Our target is a band gap of 1.65 eV, with a tolerance of 0.06 eV, somewhere among 12 crystals that contain sulfur. We calculate the candidates one by one with WC in Quantum ESPRESSO. All structures were first relaxed with PBEsol and then used as they were. For every candidate, the mean atomic mass is known beforehand and given below.

| candidate | mean atomic mass (u) |
|---|---|
| Cd4Se3S (P-43m) | 89.8 |
| ZrSnS4 (I-4) | 56.4 |
| Sc2SO2 (I4/mmm) | 30.8 |
| Pb2SeS (R-3m) | 131.4 |
| MgZn3Se2S2 (Fmm2) | 55.3 |
| LaScS3 (Pnma) | 56.0 |
| Bi2SO2 (I4/mmm) | 96.4 |
| InTlS2 (R-3m) | 95.8 |
| CdHgSeS (R3m) | 106.0 |
| Ga3InS4 (Pm) | 56.5 |
| GaInS2 (Pmn2_1) | 62.2 |
| Cd2HgSeS2 (I-4m2) | 94.8 |

The search is guided by a trend seen in earlier results for crystals that contain sulfur. Those with a higher mean atomic mass mostly have a smaller band gap.

The first candidate is Cd4Se3S, and its band gap comes out as 0.51 eV. Since the value is too low, we pick Sc2SO2, whose mean atomic mass is lower at 30.8 u. The calculation gives 1.75 eV. Too high, so we choose a higher mean atomic mass. The next candidate is MgZn3Se2S2 (55.3 u), which gives 1.73 eV. The result is above the target. We move to a crystal with a higher mean atomic mass, Ga3InS4 at 56.5 u, and obtain 1.68 eV. Ga3InS4 meets the target with 1.68 eV, after four runs.